## MgNi2Te3 (P6_322): adjusting biaxial strain in the (0001) plane to reach a given volume per atom

The aim is to find the biaxial strain in the (0001) plane at which MgNi2Te3 (P6_322) has a volume per atom of 20.01 Å³ to within 0.03 Å³, using PBEsol+SOC in the unnamed plane-wave code. Calculations can only be run at the following settings: -1.6, -0.8, 0, +0.8 and +1.6 %.

The run at 0 % comes out at 20.15 Å³. The value so far is too high. Since stretching a crystal usually gives it more volume, the next run uses −0.8 %, which gives 20.02 Å³. That falls within the tolerance, which ends the search after two runs.